### AlCu2Ag (F-43m): finding the pressure for a given mean nearest-neighbour distance

The mean nearest-neighbour distance of AlCu2Ag (F-43m) is to be brought to 2.584 Å, within 0.002 Å, by choosing the pressure. Each run is a PET-OMAD-S calculation in UPET. We may carry out runs at 0, 1.5, 3 and 6 GPa and at no intermediate or additional settings.

Starting at 0 GPa, the calculation gives 2.595 Å. At present the value is too high. It is known that pressure usually brings the atoms closer together, so the search moves to 1.5 GPa. This gives 2.585 Å. That lies within the tolerance, and the search is complete after two runs.